For LuInAu2 (Heusler), the biaxial strain in the (001) plane giving a strain normal to the plane of 5.058 % within 0.500 % is located with r2SCAN calculations in VASP. Results can be obtained at -3, -1.5, +1.5 and +3 % and at no intermediate or additional settings.

The first run, at -1.5 %, gives 2.605 %. It is known that a crystal that is stretched in a plane usually gets thinner across it. With the current value too low, -3 % was therefore chosen next, and 5.087 % was obtained. Since the target is reached within the tolerance, the search is complete.